The aim here is to find the pressure that gives SrCaHf2O6 (P4/mmm) a band gap of 5.644 eV, within 0.006 eV. All runs use HSE06@PBE, in GPAW 26.7.0. Before these calculations, the structures were relaxed with PBE. Runs are available only at 0, 3, 6 and 12 GPa.

The first run, at 3 GPa, gives 5.559 eV. This is below the target. A second run, at 0 GPa, is needed to find the direction. It gives 5.524 eV.

A straight line through the last two points crosses the target at about 10.3 GPa. The run at 12 GPa, the nearest setting, gives 5.641 eV. This lies close enough to the target of 5.644 eV. The search stops after three runs.